This search targets a lattice parameter c of 13.97 Å (within 0.02 Å) for Au5Sn (R32), varying the pressure. All runs use PET-OMAD-S in UPET. Runs can be performed at 0, 5, 10, 15 and 20 GPa, but not at any intermediate setting.

Our first run is at 0 GPa and gives 14.29 Å. So far the value is too high. We know that pressure usually shortens the lattice parameters, so the search continues with 10 GPa and obtains 14.05 Å.

By a linear estimate the target lies near 13.3 GPa. The nearest setting we can use is 15 GPa, which gives 13.96 Å. This is within the tolerance, so the search ends here after three runs.